The search covers 14 crystals of space group R3m. Target: a density of 4.44 g/cm³, tolerance 0.30 g/cm³. Each candidate is calculated separately with optB88-vdW in SIESTA 5.4.2.

The table below gives the mean atomic mass of every candidate, which is known beforehand.

| candidate | mean atomic mass (u) |
|---|---|
| Cd2AsCl | 83.80 |
| WS2 | 82.65 |
| TaC | 96.48 |
| GaBAsP | 46.61 |
| LiAlO2 | 16.48 |
| Si4Ge2SnC3 | 41.23 |
| Cd2AsBr | 94.91 |
| Al5As3P2 | 42.16 |
| NbSbCl | 83.37 |
| SiPbC2 | 64.83 |
| Cd2AsI | 106.66 |
| GaAuTeSe | 118.32 |
| Zn4TeSe3 | 78.25 |
| AlCu2Ir | 86.57 |

Guide for crystals of space group R3m: a higher mean atomic mass mostly means a higher density, according to earlier results. Candidate 1: GaAuTeSe. Result: 7.50 g/cm³. Since the value exceeds the target, AlCu2Ir is chosen next for its lower mean atomic mass of 86.57 u. Result: 10.85 g/cm³. The value for AlCu2Ir is further from the target than before, which the rule of thumb does not predict. Other factors besides the mean atomic mass apply, and the search proceeds. To bring the value down, a crystal with a lower mean atomic mass is taken: LiAlO2, at 16.48 u. Its result is 2.99 g/cm³. By a linear estimate from the last two results, the target lies at a mean atomic mass near 29.41 u. Si4Ge2SnC3, at 41.23 u, is the closest remaining candidate and gives 4.38 g/cm³. This is the crystal sought, and the search ends.